For RbLaAu4O8 (I-4), we search for the biaxial strain in the (001) plane that brings the density to 9.86 g/cm³ within 0.02 g/cm³. Each run is a PBEsol calculation in VASP. Keep in mind that calculations can be run only at -3.6, -2.4, -1.2 and 0 %, so the answer has to be one of these settings.

The first run, at 0 %, gives 9.43 g/cm³. The result so far is too low, and stretching a crystal usually lowers its density. On that basis the search continues with -2.4 %, which returns 9.72 g/cm³. Following a straight line through the last two runs leads to roughly -3.6 %. The closest available setting, -3.6 %, yields 9.87 g/cm³. This is within the tolerance, so the search ends here.

The table below lists all of the runs described above, in the order in which they were made.

| strain (%) | density (g/cm³) |
|---|---|
| 0 | 9.43 |
| -2.4 | 9.72 |
| -3.6 | 9.87 |